The aim is to establish the biaxial strain in the (010) plane for which the density of Pt4Si3Ge (Pm) lies within 0.01 g/cm³ of 12.73 g/cm³. To this end, runs at several settings were made with PBEsol in the unnamed code. Calculations can be performed only at the following settings: -0.5, 0, +0.5 and +1 %.

The initial run is made at 0 %. It gives 12.78 g/cm³. The next run uses +0.5 % and gives 12.73 g/cm³. This setting was chosen because the value so far was too high, and stretching a crystal usually lowers its density. This value lies within the tolerance, so no further runs are needed.